**Matching a target longitudinal speed of sound among crystals of four elements**

We search 14 crystals of four elements for one with a longitudinal speed of sound of 4.303 km/s within 0.200 km/s, calculating the longitudinal speed of sound with PBEsol in the unnamed code for one candidate at a time.

The table below lists the mean nearest-neighbour distance of each candidate from earlier calculations.

```json
[
  {"candidate": "AlGaSbP (I-4m2)", "mean nearest-neighbour distance (Å)": 2.464},
  {"candidate": "Sr3Cu2PbO6 (P-1)", "mean nearest-neighbour distance (Å)": 2.120},
  {"candidate": "AlCdNO (Pmc2_1)", "mean nearest-neighbour distance (Å)": 1.921},
  {"candidate": "GaIn2AsP2 (Cm)", "mean nearest-neighbour distance (Å)": 2.479},
  {"candidate": "Zn2Cd4Te3S3 (C2)", "mean nearest-neighbour distance (Å)": 2.507},
  {"candidate": "Zn5Hg2Te6S (R3m)", "mean nearest-neighbour distance (Å)": 2.603},
  {"candidate": "Al3B2AsP4 (R3m)", "mean nearest-neighbour distance (Å)": 2.161},
  {"candidate": "TlAgHg2Te4 (I-42m)", "mean nearest-neighbour distance (Å)": 2.776},
  {"candidate": "ZnCd3HgS5 (Cm)", "mean nearest-neighbour distance (Å)": 2.444},
  {"candidate": "Mg2SiGeN4 (Pc)", "mean nearest-neighbour distance (Å)": 1.859},
  {"candidate": "HfTiWSi6 (P2)", "mean nearest-neighbour distance (Å)": 2.546},
  {"candidate": "SrTi2PbO6 (P4/mmm)", "mean nearest-neighbour distance (Å)": 2.109},
  {"candidate": "HfZn2SnO6 (R3)", "mean nearest-neighbour distance (Å)": 2.032},
  {"candidate": "HfTiCN (P4/mmm)", "mean nearest-neighbour distance (Å)": 2.201}
]
```

Earlier results for crystals of four elements show that those with a larger mean nearest-neighbour distance mostly have a lower longitudinal speed of sound, and this trend guides the choice among the candidates.

The search begins with HfTiCN, which yields 7.448 km/s.

To bring the value down, we select TlAgHg2Te4, whose mean nearest-neighbour distance of 2.776 Å is larger, and obtain 2.829 km/s.

The straight line through the last two results meets the target at a mean nearest-neighbour distance of about 2.593 Å, so Zn5Hg2Te6S, with 2.603 Å, comes next. It gives 3.428 km/s.

A linear estimate from the last two points suggests a mean nearest-neighbour distance near 2.350 Å. The closest remaining candidate is ZnCd3HgS5, at 2.444 Å, giving 4.090 km/s.

Search terminated without result. From the results so far and the search rule, the sought crystal should have a mean nearest-neighbour distance between 2.201 Å and 2.444 Å. None of the untried candidates falls in this interval. Closest value obtained: 4.090 km/s, for ZnCd3HgS5.